The question is which biaxial strain in the (110) plane gives ZrHfSi2O8 (I-4m2) a density of 5.657 g/cm³, within 0.005 g/cm³. Runs at several settings with PET-OMat-S in UPET 0.3.1 answer it. For reference, the available settings are -1, -0.5, 0, +0.5 and +1 %, and no others.

The first run, at 0 %, gives 5.667 g/cm³. The current value is too high. From physics, stretching a crystal usually lowers its density, so the search steps to +0.5 %. This gives 5.644 g/cm³. The search stops here with no setting found. The target of 5.657 g/cm³ falls between the results for the neighbouring settings 0 % and +0.5 %, but both miss the tolerance. The closest result is 5.667 g/cm³, for 0 %. Between them, a straight line reaches the target at about +0.22 %.